I search 10 crystals of the Cu3Au type for an elastic constant C11 of 147 GPa, allowing 20 GPa. One candidate at a time, I compute the elastic constant C11 with r2SCAN in VASP 6.6.1. Earlier calculations give the volume per atom of each candidate, as listed below.

```
candidate,volume per atom (Å³)
TaIr3,14.9
ScIn3,22.7
AlNi3,11.0
Ni3Au,12.3
NiAg3,15.5
PtRu3,14.0
AlPt3,14.7
AlPd3,14.5
NiHg3,18.8
Ru3Sb,15.1
```

I choose using a trend from earlier results for crystals of the Cu3Au type: where the volume per atom is larger, the elastic constant C11 is mostly lower.

First I calculate ScIn3: 102 GPa. To bring the value up I need a smaller volume per atom, so I calculate NiHg3 (18.8 Å³) and find 100 GPa. The value for NiHg3 moved the wrong way. The volume per atom is clearly not the only thing that counts, and I continue. Since that falls short, I pick Ru3Sb, with the smaller volume per atom of 15.1 Å³. Its result is 318 GPa. The result is above the target. Next I try NiAg3, whose volume per atom is larger (15.5 Å³), and obtain 145 GPa. That matches the target of 147 GPa within the tolerance, so I stop here.